For B6PN5 (Cm), I searched for the biaxial strain in the (010) plane that sets its density to 3.27 g/cm³, within 0.01 g/cm³, using PBEsol in VASP. I could only run the calculations at -2, -1, 0, +1 and +2 %, so the answer has to come from those settings.

The first calculation, at 0 %, comes out at 3.39 g/cm³.

So far the value was too high. It is well established that stretching a crystal usually lowers its density, so the next setting to try was +1 %, and it gave 3.33 g/cm³.

A straight line through the last two runs reaches the target at about +2.0 %. The nearest setting available is +2 %, and it gives 3.27 g/cm³.

This is within the tolerance, so the search is over.